At which biaxial strain in the (0001) plane does HfTa2WC4 (R3m) reach a density of 14.48 g/cm³, within 0.03 g/cm³? We determine this by r2SCAN calculations with VASP 6.6.1. In this protocol, the allowed settings are fixed to -3, -2, -1 and 0 %. Intermediate settings cannot be run.

At -3 %, the first calculation gives 14.88 g/cm³. Known from physics: stretching a crystal usually lowers its density. With the current value too high, the search moves to -1 % and obtains 14.50 g/cm³. With this, the target of 14.48 g/cm³ is met within the tolerance, and the search stops.